The question considered here is at which share of Pd replaced by Au the longitudinal speed of sound of Pd (fcc) reaches 4.4 km/s, to within 0.1 km/s. It is answered by calculations with PBE in Quantum ESPRESSO. It should be understood that results can be obtained solely at 0, 25, 50, 75 and 100 %.

A first calculation at 25 % yields 4.1 km/s. The value falls short of the target. One run alone does not indicate the direction of change, so a further run follows at 75 %, giving 3.3 km/s. A straight line through the last two runs reaches the target at about 6 %. The nearest available setting is 0 %, which gives 4.4 km/s. The result is thus close enough to the target, and the search is complete after three runs.